# Identification of a crystal with a target cohesive energy among crystals with the wurtzite structure

The question to be answered is which of 8 crystals with the wurtzite structure has a cohesive energy of 2.214 eV/atom, within 0.050 eV/atom. The cohesive energy is calculated for one candidate at a time with Hartree-Fock in VASP. Before the values were computed, the structures were relaxed with r2SCAN. The search is guided by the mean atomic mass, which is known for each candidate and given in the table below.

| candidate | mean atomic mass (u) |
|---|---|
| AlSb | 74.37 |
| MgSe | 51.64 |
| AlP | 28.98 |
| AlN | 20.49 |
| BAs | 42.87 |
| MgO | 20.15 |
| BSb | 66.28 |
| AlAs | 50.95 |

The selection is guided by earlier results for crystals with the wurtzite structure, in which a higher mean atomic mass mostly accompanies a lower cohesive energy.

The search is begun with MgO, for which 3.569 eV/atom is obtained. This is too high, so a crystal with a higher mean atomic mass is taken next: BSb, whose mean atomic mass is 66.28 u. It gives 2.212 eV/atom. Since the target of 2.214 eV/atom is met within the tolerance, this crystal is taken as the answer.